The question is which pressure gives Al2PN (P3m1) a density of 3.05 g/cm³, allowing a deviation of 0.02 g/cm³. I answer it with GPAW 26.7.0, at the LDA level. For this question I am restricted to runs at 0, 5, 10 and 15 GPa.

Beginning with 0 GPa, I get 2.80 g/cm³.
So far the result is too low. It is known that pressure raises the density. This points me to 5 GPa, and that run gives 2.91 g/cm³.
A straight line through the last two runs reaches the target at about 11.4 GPa. The nearest setting available is 10 GPa, which gives 3.01 g/cm³.
I keep going the same way, to 15 GPa, since the last step did not go far enough. It yields 3.10 g/cm³.
Since the settings 10 GPa and 15 GPa are adjacent and bracket 3.05 g/cm³ without either coming within the tolerance, no setting satisfies the target. I take 10 GPa, with 3.01 g/cm³, as the closest result. Linear interpolation between the two suggests about 12.2 GPa.

All runs mentioned above appear in the following table in the order of their making.

| pressure (GPa) | density (g/cm³) |
|---|---|
| 0 | 2.80 |
| 5 | 2.91 |
| 10 | 3.01 |
| 15 | 3.10 |